This section determines the share of S replaced by Te for which ZrS3 (P2_1/m) attains a density of 3.73 g/cm³, to within 0.10 g/cm³, using r2SCAN+D3(BJ) calculations in VASP. It should be kept in mind that the runs are restricted to the settings 0, 33.3, 66.7, 83.3 and 100 %.

The initial run is made at 100 % and gives 6.71 g/cm³. The search began at one of the two extreme settings, and the value obtained there was too high. This leaves only the settings on a single side as options, and 83.3 % was run next. It gave 6.26 g/cm³. The change was in the right direction, though too small, and the setting is therefore taken further, to 66.7 %. The result is 6.10 g/cm³. The direction of the last step was right, but its size was not sufficient. At 0 %, further along, the calculation gives 3.74 g/cm³. With 3.74 g/cm³ at 0 %, the target of 3.73 g/cm³ is met, after four runs in total.